This search asks at which biaxial strain in the (001) plane the band gap of TiO2 (I4_1/amd) reaches 2.00 eV, within 0.02 eV. PBEsol calculations in VASP 6.6.1 answer it. For this question, the data set offers runs at -1.6, -0.8, 0, +0.8 and +1.6 % and nowhere else.

We start at 0 % and obtain 2.08 eV. The value lies above the target. A single run cannot tell the direction, so we try +0.8 % next and obtain 2.00 eV. This lies within the tolerance, so the search stops.